This workflow searches for the pressure that brings the lattice parameter b of SnPb3S4 (Cmmm) to 11.50 Å (tolerance 0.02 Å). Each run is a PBEsol calculation in VASP. Calculations can be carried out only at 0, 2, 4 and 6 GPa, so any answer is restricted to these settings.

We start at 0 GPa, which gives 11.73 Å. At this point the result is too high. It is known that pressure usually shortens the lattice parameters, so the search moves to 2 GPa, obtaining 11.60 Å. Drawing a straight line through the two most recent points suggests about 3.5 GPa. The closest setting that can be used is 4 GPa, yielding 11.49 Å. This meets the target of 11.50 Å within the tolerance, which concludes the search.